## A search among crystals that contain zirconium for a given Young's modulus

This search looks among 15 crystals that contain zirconium for one with a Young's modulus of 94.46 GPa, within 6.00 GPa. Candidates are calculated one by one with PBE in CP2K.

For each candidate, earlier calculations provide the formation energy. These values are given in the table.

| candidate | structure | formation energy (eV/atom) |
|---|---|---|
| ZrHfC2 | P4/mmm | -1.008 |
| ZrHfO4 | P-4m2 | -3.487 |
| ZrSiGe2 | Amm2 | -0.082 |
| ZrO2 | P4_2/mnm | -3.367 |
| ZrGeO4 | I-4m2 | -2.394 |
| ZrTaGe2 | Pmmm | -0.287 |
| ZrTaGe2 | R-3m | -0.351 |
| ZrCdN2 | R-3m | -0.741 |
| ZrTaSi2 | Pmmm | -0.370 |
| SrZrSeO2 | P4/mmm | -2.543 |
| Lu2Zr2O7 | Fd-3m | -3.407 |
| ZrHfTiSiO8 | I-4m2 | -3.151 |
| Mg2ZrGeO6 | R3 | -2.503 |
| ScZr3 | Cu3Au type | 0.025 |
| YZr3 | Cu3Au type | 0.131 |

For crystals that contain zirconium, earlier results link the formation energy and the Young's modulus. A higher formation energy mostly means a lower Young's modulus. The choice of candidates follows this rule.

The search begins with ZrHfO4. Its Young's modulus is 108.14 GPa. Too high. A crystal with a higher formation energy is next. ZrO2 has -3.367 eV/atom and gives 238.58 GPa. The result for ZrO2 went the wrong way. The formation energy is clearly not the only factor. The search goes on. Since the value is too high, we move to a higher formation energy. The candidate is ZrHfC2 (-1.008 eV/atom), which gives 428.64 GPa. The result for ZrHfC2 moved away from the target, against the rule of thumb. So the formation energy is not all that counts. The search goes on. Since the value is too high, we move to a higher formation energy. The candidate is ScZr3 (0.025 eV/atom), which gives 86.92 GPa. Joining the last two results by a straight line points to a formation energy near 0.002 eV/atom. ZrSiGe2 is nearest among those left, with -0.082 eV/atom, and gives 94.02 GPa. This matches the target of 94.46 GPa. The search stops with this crystal.